Among 13 crystals that contain silver, a crystal with a Young's modulus within 9.00 GPa of 163.94 GPa is sought. Each candidate is calculated in turn with r2SCAN, using the unnamed plane-wave code. For each candidate, the formation energy from earlier calculations is given in the table.

| candidate | structure | formation energy (eV/atom) |
|---|---|---|
| GaAgSe2 | I-42d | −0.5423 |
| AlAgPtRu | F-43m | −0.1661 |
| Ta3AgPtW3 | Pmmm | 0.0718 |
| Ga2CuAgTe2Se2 | C2 | −0.4228 |
| TiAl2Ag | P-6m2 | −0.2236 |
| AgRh3 | P4/mmm | 0.1343 |
| Ca2AlAgTe4 | I-42m | −0.9980 |
| AgIr2W | P4/mmm | 0.0078 |
| InCuAg2 | I-4m2 | 0.0275 |
| TaAg5 | C2/m | 0.2334 |
| BaSrAgSbO6 | I-4 | −1.9039 |
| LiAg7 | Fm-3m | −0.0567 |
| AgBr | rock salt | −0.5474 |

For crystals that contain silver, earlier results indicate that the Young's modulus is mostly higher where the formation energy is higher. The choice of candidates follows this.

The first candidate is Ta3AgPtW3, with a Young's modulus of 210.06 GPa.

This lies above the target. With its lower formation energy of −0.2236 eV/atom, TiAl2Ag is calculated next and gives 167.58 GPa.

The crystal matches the target value 163.94 GPa within the tolerance, which ends the search.